Which pressure gives ScN (rock salt) a volume per atom of 10.924 Å³? A result within 0.030 Å³ counts as a hit. Runs are made with PBEsol in Quantum ESPRESSO. The calculations can be done only at 0, 1.5, 3 and 6 GPa.

We begin with 0 GPa. This gives 11.127 Å³. Our value is too high. It is known that pressure lowers the volume per atom. This points to 1.5 GPa as the next setting. With 1.5 GPa, the value is 11.050 Å³. By a straight line through the last two points, the target lies at about 4.0 GPa. We run at 3 GPa, the nearest setting. This gives 10.976 Å³. The last step went the right way but not far enough. So we go further, to 6 GPa. It gives 10.835 Å³. The search ends without a match. The results for 3 GPa and 6 GPa lie on either side of 10.924 Å³. Both miss the tolerance. We report 3 GPa, with 10.976 Å³, as the closest. Between the two results, a straight line reaches 10.924 Å³ at about 4.1 GPa.